Screening crystals that contain phosphorus for a given minimum direct gap

The aim was to find, among 10 crystals that contain phosphorus, a crystal whose minimum direct gap is 2.699 eV to within 0.070 eV. Each candidate was calculated separately using PBEsol in VASP.

Listed here is the formation energy of each candidate, as obtained in earlier calculations.

| candidate | formation energy (eV/atom) |
|---|---|
| GaB2P3 (I-4m2) | -0.239 |
| AlB2AsP2 (P3m1) | -0.089 |
| Ga3In4AsP6 (R3m) | -0.241 |
| SrAgPO4 (Cmcm) | -2.230 |
| Al3GaSb3P (Cm) | -0.174 |
| B5As2P3 (C2) | -0.268 |
| Ga4As3P (Cm) | -0.321 |
| Al5InAs2P4 (Cm) | -0.452 |
| Al2Ga4As5P (Cm) | -0.366 |
| ScPdP (half-Heusler) | -1.070 |

For crystals that contain phosphorus, previous results indicate that the formation energy and the minimum direct gap tend to move in opposite directions: where the formation energy is higher, the minimum direct gap is mostly smaller. This informs the order of candidates. The first candidate is GaB2P3, with a calculated minimum direct gap of 0.379 eV. Too low, so SrAgPO4 was next, as its formation energy of -2.230 eV/atom is lower. The result was 2.723 eV. This crystal is accordingly the one that was being looked for, and no further candidates need to be examined.